This section determines the share of Nb replaced by Ti at which the distance to the site's neighbours of NbN (NiAs type) reaches 2.1875 Å, within 0.0010 Å. The question is answered by calculations with MACE-MPA-0 in MACE 0.3.16. For this purpose, computations are limited to the values 0, 5.56, 12.5 and 25 %.

The starting point is 0 %, which gives 2.2198 Å.

Because the initial run employed an extreme setting and its result exceeded the target, the search can continue in one direction only. The setting 12.5 % is taken next and yields 2.1877 Å.

The target is thereby reached within the tolerance, and the search closes after two runs.